At which share of Ti replaced by Zr does the mean nearest-neighbour distance of HfTi3O8 (C222) reach 1.9366 Å, within 0.0060 Å? We answer this with PBEsol calculations in VASP 6.6.1. Only 0, 33.3, 66.7 and 100 % are available as settings for the runs.

We start at 100 % and get 2.0591 Å. We begin at the edge of the range and get a value that is too high. This leaves one direction open, so we continue with 66.7 % and obtain 2.0050 Å. The linear estimate from the last two runs points to about 25 %, so we run the nearest setting, 33.3 %, and get 1.9787 Å. We keep going the same way and try 0 %, which gives 1.9373 Å. With this result inside the tolerance, the search is complete.